To find which of 11 crystals that contain chlorine reached a longitudinal speed of sound of 3.85 km/s, within 0.07 km/s, candidates were calculated singly with PET-OMAD-S+D3(BJ) in UPET.

Earlier calculations had already given the volume per atom of each candidate, as listed below.

| candidate | structure | volume per atom (Å³) |
|---|---|---|
| CsRbAgSbCl6 | F-43m | 28.215 |
| Cu4Br3Cl | P-43m | 20.191 |
| Mg4AsBr3Cl2 | P-62m | 25.206 |
| Mg3Bi2S2Cl8 | C2/m | 23.002 |
| Cs4Pb4BrCl11 | Pm | 30.873 |
| SrCl2 | fluorite | 26.496 |
| Cd3Bi2S2Cl8 | C2/m | 24.557 |
| CuCl | zinc blende | 17.863 |
| Cu2BrCl | P-4m2 | 19.381 |
| CaCl2 | fluorite | 23.352 |
| NaLiCl2 | P4/mmm | 18.443 |

Among crystals that contain chlorine, a larger volume per atom had mostly gone together with a lower longitudinal speed of sound in earlier results. The search made use of this.

Cd3Bi2S2Cl8 was calculated first. Its longitudinal speed of sound came to 3.26 km/s.

Since the value was below the target, Cu4Br3Cl was tried next, with a smaller volume per atom of 20.191 Å³. The result was 3.73 km/s.

A straight line through the last two results put the target at a volume per atom of about 19.076 Å³. Of the remaining candidates, Cu2BrCl came nearest, with 19.381 Å³, and it gave 3.88 km/s.

This was the crystal in question, since its value lay within the tolerance of the target.